Search over share of Zr replaced by Ti for a target band gap of ZrO2 (P4_2/nmc)

Target: a band gap of 2.483 eV for ZrO2 (P4_2/nmc), within 0.040 eV. Parameter: share of Zr replaced by Ti. Method: PBEsol in VASP. Settings other than 0, 25, 50, 75 and 100 % cannot be run.

The search starts at 100 %, with a result of 2.398 eV. The first run used a setting at one end of the range, and its result was too low. Only settings on one side of it remain, so 50 % is run next. It gives 3.152 eV. The runs at 50 % and 100 % enclose the target. The intermediate setting 75 % gives 2.486 eV. This meets the target of 2.483 eV within the tolerance, and the search stops here. For exactly 2.483 eV, interpolation between the runs gives a setting of about 75.9 %.